**Matching a chosen longitudinal speed of sound among crystals that contain cadmium: a worked exercise**

Problem: which of 15 crystals that contain cadmium has a longitudinal speed of sound of 4.89 km/s, within 0.09 km/s? We calculate the longitudinal speed of sound one candidate at a time, with PBEsol in CP2K 2026.2. For each candidate, the mean nearest-neighbour distance is known from earlier work. We list them here.

```
candidate             mean nearest-neighbour distance (Å)
AlCd2AuSe4 (I-42m)                                 2.5063
CdTe2 (Pa-3)                                       2.8658
HgCdTe2 (R3m)                                      2.8380
CdF2 (fluorite)                                    2.3407
CdSnO3 (R-3)                                       2.1146
CdS (zinc blende)                                  2.5362
Cd4HgTe5 (R3m)                                     2.8309
CdGeSbN (P3m1)                                     2.1746
Ca3La3Cd2 (R-3m)                                   3.5339
Cs2Cd2Br5Cl (I4/mmm)                               2.9432
CdSe (zinc blende)                                 2.6476
CdTe (zinc blende)                                 2.8293
CdNi3C (Pm-3m)                                     2.0693
Cd2HgSeS2 (Imm2)                                   2.5594
CdPb3Se4 (Pm-3m)                                   3.0344
```

For crystals that contain cadmium, earlier results link the mean nearest-neighbour distance to the longitudinal speed of sound. A larger mean nearest-neighbour distance mostly comes with a lower longitudinal speed of sound. The search follows this trend.

Step 1: calculate HgCdTe2. The result is 2.95 km/s. The last result lies below the target. We pick CdNi3C, since its mean nearest-neighbour distance of 2.0693 Å is smaller. Its result is 5.87 km/s. The linear estimate gives a mean nearest-neighbour distance of 2.3273 Å. The best match left is CdF2, at 2.3407 Å. The calculation gives 4.86 km/s. The result agrees with the target 4.89 km/s within the tolerance. The search ends with this crystal after three runs.